The target was a volume per atom of 23.86 Å³, within 0.90 Å³, and the candidates were 12 crystals of space group I-42d. I calculated them one at a time with PBE in the unnamed plane-wave code.

For every candidate the mean atomic mass was already available, as listed below.

```
candidate  mean atomic mass (u)
GaInN2                       53
BP2                          24
Ga2PN                        46
CdGeAs2                      84
In2SbAs                     107
SiGe3                        61
SiS2                         31
AgInTe2                     119
PbTe2                       154
Hg                          201
CdSiP2                       51
ZnSnP2                       62
```

I relied on a trend seen in earlier results for crystals of space group I-42d: a higher mean atomic mass mostly came with a larger volume per atom.

The search began with In2SbAs, for which I got 32.90 Å³. That was too high, so I took a crystal with a lower mean atomic mass next: GaInN2, with a mean atomic mass of 53 u. It gave 13.75 Å³. Joining the last two results with a straight line gave about 82 u for the mean atomic mass needed. I picked CdGeAs2 (84 u), the nearest one left, and got 26.26 Å³. A straight line through the last two results put the target at a mean atomic mass of about 78 u. Of the crystals left, ZnSnP2 came nearest (62 u), and it gave 23.24 Å³. With this crystal inside the tolerance, the search was complete after four runs.